For Zn2PI (R3m), which pressure gives a lattice parameter a of 4.003 Å, within 0.002 Å? I find out by running PBEsol calculations in Quantum ESPRESSO 7.5. I can only run the calculations at 0, 0.5, 1 and 1.5 GPa, so the answer must be picked from these settings.

I start at 0 GPa and get 4.024 Å. The current result is too high. I use the fact that pressure usually shortens the lattice parameters to choose the side, and run 0.5 GPa. The result is 4.014 Å. A straight line through the last two runs reaches the target at about 1.05 GPa. The nearest setting available is 1 GPa, and it gives 4.003 Å. This meets the target of 4.003 Å within the tolerance, and the search stops.